The task was to set the strain along [1-100] under uniaxial stress so that MoS2 (R3m) had a uniaxial stress of -3.30 GPa, within 0.50 GPa. Calculations with r2SCAN+D3(BJ) in the unnamed code answered it. The answer had to come from runs at -2, -1, +1 and +2 %. Those were the only settings allowed.

A first run at -2 % came out at -4.52 GPa.

More stretching needs more tensile stress. The value so far was too low, so this fixed the side to search. We ran -1 % and obtained -2.21 GPa. -2 % and -1 % were neighbouring settings. The target of -3.30 GPa lay between their results. Neither result was within the tolerance. The closer one was -1 %, at -2.21 GPa. A straight line between the two results reached the target at about -1.5 %.